The pressure required for a prescribed lattice parameter b in AlIn3As3P (Pm)

I ask at which pressure the lattice parameter b of AlIn3As3P (Pm) reaches 4.137 Å, within 0.006 Å, and answer this with MACE-MPA-0 calculations in MACE. Calculations were feasible at 0, 1.5, 3, 4.5 and 6 GPa and at no other setting.

My first run, at 0 GPa, gives 4.252 Å. At this point my result was too high. It is known that pressure usually shortens the lattice parameters, so the next setting I chose was 3 GPa, and it yielded 4.189 Å. Drawing a straight line through the two most recent results, I place the target at about 5.5 GPa. The calculation at 6 GPa, the closest setting available, yields 4.139 Å. This is close enough to 4.137 Å to meet the tolerance, and I stopped there.